We determine the biaxial strain in the (0001) plane at which the volume per atom of WMoSe2S2 (P3m1) reaches 19.2 Å³, within 0.1 Å³, using PBE+D3(BJ) calculations in VASP. Calculations are available only at 0, +1, +2 and +3 %.

Starting at 0 %, we obtain 18.5 Å³.

The value so far is too low. Since stretching a crystal usually gives it more volume, the next run used +1 %, which gave 18.9 Å³.

Drawing a straight line through the last two results gives about +1.8 % for the target. At +2 %, the nearest setting available, the result is 19.2 Å³.

This result lies within the tolerance, which ends the search after three runs.